A search of crystals of space group Pm that contain phosphorus for a given minimum direct gap

We look for a minimum direct gap of 0.300 eV, within 0.050 eV, among 15 crystals of space group Pm that contain phosphorus. Each candidate gets its own PBEsol calculation in VASP. We start from earlier calculations of the formation energy. The table gives it for every candidate.

| candidate | formation energy (eV/atom) |
|---|---|
| In4AsP3 | −0.1902 |
| Al5GaP6 | −0.5441 |
| Al3Ga2InP6 | −0.4463 |
| Al2Ga2SbP3 | −0.3622 |
| Al2In4SbP5 | −0.2525 |
| In6AsP5 | −0.1968 |
| AlGa2InP4 | −0.3718 |
| Al5Ga2InAs6P2 | −0.3926 |
| Al4Ga4As5P3 | −0.4002 |
| AlGa2In3P6 | −0.3163 |
| TaNbP2O10 | −2.2296 |
| AlGa5P6 | −0.4319 |
| Al3InAs2P2 | −0.4154 |
| Al3InAs3P | −0.3809 |
| Ga2AsP | −0.3513 |

For crystals of space group Pm that contain phosphorus, formation energy and minimum direct gap mostly move in opposite directions in earlier results. A higher formation energy thus points to a smaller minimum direct gap. This rule is limited to crystals of space group Pm that contain phosphorus. For the first candidate, TaNbP2O10, the minimum direct gap is 2.283 eV. Too high. Next comes AlGa5P6, whose formation energy is higher at −0.4319 eV/atom. Its result is 1.492 eV. The result is above the target, so we pick a crystal with a higher formation energy. This is In4AsP3, with −0.1902 eV/atom. It yields 0.334 eV. This is within the tolerance. The search is complete.